## A wanted minimum direct gap among crystals of two elements

One candidate at a time, optPBE-vdW calculations in VASP give the minimum direct gap of 10 crystals of two elements until one reaches 1.10 eV, within 0.20 eV. Below, the mean nearest-neighbour distance of each candidate, taken from earlier calculations.

| candidate | mean nearest-neighbour distance (Å) |
|---|---|
| SiI3 (R-3) | 2.449 |
| SiGe (R-3m) | 2.422 |
| HfO2 (Pca2_1) | 2.071 |
| ZnS (wurtzite) | 2.367 |
| SnI3 (R-3) | 2.739 |
| BeO (rock salt) | 1.830 |
| ZnS (P6_3mc) | 2.367 |
| ZnS (P3m1) | 2.367 |
| SiGe3 (P-4m2) | 2.455 |
| SnS2 (Fd-3m) | 2.613 |

In earlier results on crystals of two elements, mean nearest-neighbour distances and minimum direct gaps mostly move in opposite directions: a larger mean nearest-neighbour distance, a smaller minimum direct gap. That guides the choice. A first run on ZnS (wurtzite) returns a minimum direct gap of 2.02 eV. The last result is above the target, so the search moves to a larger mean nearest-neighbour distance. SiI3, with 2.449 Å, gives 2.64 eV. The rule of thumb fails for SiI3, whose result drifted from the target. More than mean nearest-neighbour distance is at work. To bring the value down, the next candidate has a larger mean nearest-neighbour distance: SnS2 (2.613 Å). It returns 1.15 eV. This is the crystal that was looked for.